The task is to find the strain along [001] under uniaxial stress at which Mn2ZnO4 (I4_1/amd) has a volume per atom of 11.475 Å³. A deviation of 0.010 Å³ is allowed. Each run uses PET-OMat-S in UPET. Settings in between cannot be run. The allowed settings are -2.4, -1.2, 0, +1.2 and +2.4 %.

We start at 0 %. The result is 11.338 Å³.

The last result was too low. The next step follows from the fact that stretching a crystal usually gives it more volume. We therefore try +1.2 %. The run gives 11.408 Å³.

A straight line through the last two runs reaches the target at about +2.3 %. The nearest available setting is +2.4 %. It gives 11.476 Å³.

The result agrees with 11.475 Å³ within the tolerance. The search ends after three runs.